**Ta5MoC6 (C2/m): density against pressure**

We seek the pressure at which Ta5MoC6 (C2/m) has a density of 14.1 g/cm³, to within 0.1 g/cm³. The density is calculated with PET-OMat-S using UPET. Consider only 0, 5, 10 and 20 GPa, since runs at any other setting are not possible here.

A first calculation at 0 GPa gives 13.4 g/cm³. With the value too low, the next setting is chosen on the side indicated by the fact that pressure raises the density. This is 5 GPa, and the result is 13.6 g/cm³. Drawing a straight line through the last two results puts the target near 17.5 GPa. The closest setting available is 20 GPa. It gives 14.1 g/cm³. The tolerance is satisfied, and the search is complete.